Finding the strain along [100] under uniaxial stress at which H5C9SClO (P-1) reaches a target band gap

At which strain along [100] under uniaxial stress does H5C9SClO (P-1) attain a band gap of 1.19 eV within 0.01 eV? I address this question with rVV10 in the unnamed plane-wave code. The settings available to me were -3.6, -2.4, -1.2 and 0 %, and I have no results in between.

I start at -1.2 % and obtain 1.22 eV. The value lies above the target. With only one point I cannot tell the direction, so I try 0 % next and obtain 1.24 eV. The change moved away from the target. I therefore try -2.4 %, on the opposite side, and obtain 1.19 eV. The result agrees with 1.19 eV within the tolerance, which concluded the search. In total I made three runs.